The question was which of 12 crystals of space group Cm had a band gap of 2.345 eV, within 0.050 eV. I calculated the band gap for one candidate at a time with PBEsol+D3(BJ) in GPAW 26.7.0. The geometries came from an earlier relaxation with PBE.

The mean atomic mass of each candidate was already known and is listed below.

| candidate | mean atomic mass (u) |
|---|---|
| GaInN2 | 53.14 |
| Na5Sb5P6H2 | 50.65 |
| Mg2Zn2TeSe3 | 67.99 |
| Cu2AuAsSe3S | 83.49 |
| Ga3SbAs2 | 80.13 |
| In3SbAs2 | 102.68 |
| AlGa2In2Sb3As2 | 91.12 |
| AlGa3O6 | 33.21 |
| AlIn2As2P | 72.91 |
| Al2GaIn2As4P | 68.40 |
| Al3SbAs2 | 58.76 |
| Ga5InP6 | 54.11 |

I relied on a trend seen in earlier results for crystals of space group Cm: a higher mean atomic mass mostly came with a smaller band gap.

My first pick was AlIn2As2P, with a result of 0.399 eV.

The result was below the target, so the next candidate needed a lower mean atomic mass. I chose AlGa3O6 (33.21 u), which gave 2.354 eV.

The result was within the tolerance, so the search among the crystals ended here after two runs.